Can one of 11 crystals that contain barium reach an effective electron mass of 0.19 mₑ? A match within 0.02 mₑ counts. We test candidates one after another with PBEsol, run in SIESTA 5.4.2. The structures themselves were not relaxed here. That was done before, with PBE.

For each candidate, the band gap comes from earlier calculations. They are listed here.

| candidate | band gap (eV) |
|---|---|
| BaTiO3 (cubic perovskite) | 1.7 |
| Ba2YCu5S6 (C2/m) | 0.9 |
| BaCdSn2O6 (R3) | 1.1 |
| BaSr2Hf4PbO12 (I4/mmm) | 3.3 |
| BaSn2PbO6 (P4/mmm) | 0.4 |
| BaSrMg4Bi4 (P-3m1) | 0.4 |
| BaSrTi2O6 (Imm2) | 2.1 |
| BaSrZr2O6 (P4/mmm) | 3.1 |
| BaCaMg2O4 (P4/mmm) | 0.3 |
| Ba4Zr5SnO15 (Cmmm) | 3.0 |
| Ba2ZrSnO6 (P4/mmm) | 2.7 |

Earlier results give a useful hint, at least for crystals that contain barium. The band gaps and effective electron masses mostly move together. So a candidate with a larger band gap likely has a larger effective electron mass.

1. BaSrTi2O6 comes first. It gives 0.73 mₑ.
2. To bring the value down, we need a smaller band gap. BaSn2PbO6 has 0.4 eV and gives 0.17 mₑ.

The result is within the tolerance of the target value. This crystal is the answer.